Below, the biaxial strain in the (0001) plane is varied for HfSe2 (CdI2 type) until its band gap lies within 0.004 eV of 0.950 eV. The calculations were done in VASP with HSE06. Before these calculations, all structures had been relaxed with PBE+D3(BJ). Keep in mind that runs exist for -0.5, 0, +0.5 and +1 % only.

We start at 0 %, which gives 0.890 eV. That is too low, and one run alone does not show which way to go, so a second run is made at +0.5 %. It gives 0.915 eV.

A linear estimate from the last two runs puts the target near +1.20 %. We use the closest available setting, +1 %, and get 0.950 eV. This is within the tolerance, so the search stops here.